## Screening crystals that contain niobium by formation energy

I have 8 crystals that contain niobium to choose from and want one with a formation energy of −1.517 eV/atom, within 0.060 eV/atom. The formation energy is calculated with r2SCAN in GPAW, candidate by candidate. For every candidate I already know the mean atomic mass, as the following table shows.

| candidate | mean atomic mass (u) |
|---|---|
| NbMo3 (P2_1/m) | 95.2 |
| TiNbN2 (R-3m) | 42.2 |
| TiNb2Cu6Pt (P4mm) | 81.0 |
| Ta2NbIr (Heusler) | 161.8 |
| NbCo6W (P4/mmm) | 78.8 |
| NbAg3Te3Se (R3m) | 109.8 |
| TaNb2CN2 (I4mm) | 67.8 |
| Ti2NbMoO8 (C222) | 34.4 |

Earlier results on crystals that contain niobium link a higher mean atomic mass to a higher formation energy in most cases, and I rely on that when picking candidates.

1. I begin the search with TiNb2Cu6Pt and obtain a formation energy of −0.083 eV/atom.
2. Since the value is too high, I choose a crystal with a lower mean atomic mass, namely TiNbN2 at 42.2 u. Its result is −1.536 eV/atom.

This candidate is the one I wanted, found after two runs.